We searched 9 crystals that contain indium for a bulk modulus of 230.32 GPa (tolerance 6.00 GPa), calculating one candidate after another with PBEsol in VASP. The table gives the mean nearest-neighbour distance of each candidate, taken from earlier calculations.

| candidate | mean nearest-neighbour distance (Å) |
|---|---|
| YScIn2N4 (P2/m) | 2.305 |
| Ga2In3As2P3 (Imm2) | 2.475 |
| YAlIn2N4 (Cmmm) | 2.198 |
| Li2ScInO4 (I-4m2) | 2.127 |
| InNiBi (half-Heusler) | 2.747 |
| InBi (P4/mmm) | 3.400 |
| Sc2Al3InN6 (P-3m1) | 2.119 |
| Ga2In2SeS3 (Pm) | 2.446 |
| CsInSe2 (I4/mcm) | 2.857 |

For crystals that contain indium, earlier results show that a larger mean nearest-neighbour distance mostly goes with a lower bulk modulus. The choice of candidate follows this. The first candidate is InNiBi, with a bulk modulus of 84.55 GPa. The result is below the target, so we moved to Sc2Al3InN6, whose mean nearest-neighbour distance is smaller at 2.119 Å. It gives 226.72 GPa. This crystal matches the target of 230.32 GPa, and the search stops.